The aim is to find the biaxial strain in the (100) plane at which the volume per atom of CsRbSn2Br6 (P4/mmm) equals 39.841 Å³ to within 0.100 Å³. I use PET-OMat-S+D3(BJ) calculations carried out with UPET 0.3.1. The settings available to me were 0, +1, +2 and +3 %, and I have no results in between.

I begin at 0 %, where I find 39.203 Å³. At this point my result was too low. It is known that stretching a crystal usually gives it more volume, so the next setting I chose was +1 %, and it yielded 39.876 Å³. The result agrees with 39.841 Å³ within the tolerance, which concluded the search. In total I made two runs. An interpolation between the runs places exactly 39.841 Å³ near +0.95 %.